We look for the pressure that brings the density of CsVMo2O8 (P-3m1) to 3.77 g/cm³, with a tolerance of 0.04 g/cm³, using PBEsol calculations in VASP 6.6.1. The runs are restricted to 0, 2, 4 and 8 GPa, and no other settings can be used.

A first run at 8 GPa yields 4.49 g/cm³. Our value is too high. It is known that pressure raises the density, so the search continues with 2 GPa. This gives 4.04 g/cm³. A linear estimate from the last two runs puts the target at about −1.6 GPa. The nearest setting we can use is 0 GPa, giving 3.78 g/cm³. This is within the tolerance, so the search stops here.